Reaching a target lattice parameter c in Ga2TeSe (P-6m2) through the pressure

The task is to find the pressure that gives Ga2TeSe (P-6m2) a lattice parameter c of 15.40 Å within 0.06 Å. Each run is an LDA calculation in CP2K 2026.2. The set of possible settings is fixed: 0, 2, 4 and 8 GPa.

I started at 0 GPa, which gives 16.21 Å. So far the value is too high. The next setting follows from the fact that pressure usually shortens the lattice parameters, which points to 2 GPa. Its result is 15.69 Å.

Drawing a straight line through the last two results gives roughly 3.1 GPa. The next run is at 4 GPa, the nearest available setting, and gives 15.41 Å. With this result inside the tolerance, the search is complete after three runs.